### Searching crystals that contain oxygen for a target band gap

Which of 13 crystals that contain oxygen has a band gap of 4.485 eV, within 0.100 eV? The band gap is calculated with DD-r2SCANH in the unnamed plane-wave code, one candidate at a time. Structures come from a prior relaxation with r2SCAN.

Each candidate's mean atomic mass is known in advance and listed below.

| candidate | structure | mean atomic mass (u) |
|---|---|---|
| Mg2GeSnO6 | C2/m | 33.6 |
| LuVO4 | I4_1/amd | 48.3 |
| Hf3GeO8 | Immm | 61.3 |
| La2MgHfO6 | R-3 | 57.7 |
| Mg2SnO4 | Pbam | 33.0 |
| La2YCu3O6 | C2/m | 54.4 |
| YCuO2 | R-3m | 46.1 |
| MgGeO3 | R-3 | 29.0 |
| ZrO2 | P2_1/c | 41.1 |
| SrBiAsO6 | P312 | 51.9 |
| ZrO2 | Pca2_1 | 41.1 |
| Hf3SnO8 | Immm | 65.2 |
| MgSnO3 | R-3 | 38.2 |

Among crystals that contain oxygen, earlier results link a higher mean atomic mass to a smaller band gap in most cases. The search uses this. Candidate one is Mg2GeSnO6, at 5.572 eV. A higher mean atomic mass should lower the result, so YCuO2 (46.1 u) follows and gives 4.551 eV. This is the crystal the search was looking for.